For SiC (zinc blende), the aim is to find the share of Si replaced by Ge at which the refractive index becomes 2.710, within 0.010. This was done with PBE, using VASP. I should say that runs are possible at 0, 25, 50, 75 and 100 % and at nothing in between.

Starting at 0 %, the result was 2.646. The first run was at one end of the available settings, and its result came out too low. That leaves only the settings on one side, so the next run used 50 %, which gives 2.752. A linear estimate from the last two runs gives about 30 %. The next run was therefore at 25 %, the nearest available setting, with a result of 2.709. This result is close enough to 2.710, so no further runs are needed. The search took three runs in total.